We search for the biaxial strain in the (001) plane that brings the minimum direct gap of BaNaZrBiO6 (F-43m) to 1.458 eV ± 0.010 eV. All runs use RPBE in GPAW. The geometries used here come from a prior PBEsol relaxation. Only the settings -0.5, 0, +0.5 and +1 % can be used.

The search begins at 0 %, which gives 1.624 eV. This lies above the target. A second setting, +0.5 %, is tried to find the direction. The result is 1.537 eV. Drawing a straight line through the last two results gives about +0.95 %. At +1 %, the nearest setting, the result is 1.452 eV. This is within the tolerance, so the search ends.